In search of the right thickness of a film with (11-20) faces: the band gap of HfAlN2F (P-6m2)

At which thickness of a film with (11-20) faces does the band gap of HfAlN2F (P-6m2) come to 0.60 eV, within 0.02 eV? I tried to answer this with PBE calculations in Quantum ESPRESSO 7.5. Only the following settings could be computed: 6.6, 8.3, 10 and 11.6 Å.

The first calculation, at 6.6 Å, comes out at 0.24 eV. Because I had started at an extreme setting and fallen short, there was only one direction left to go. I moved to 10 Å and obtained 0.51 eV.

That step went the right way but not far enough, so I went further, to 11.6 Å. It gives 0.59 eV. This falls within the tolerance, and I stopped there.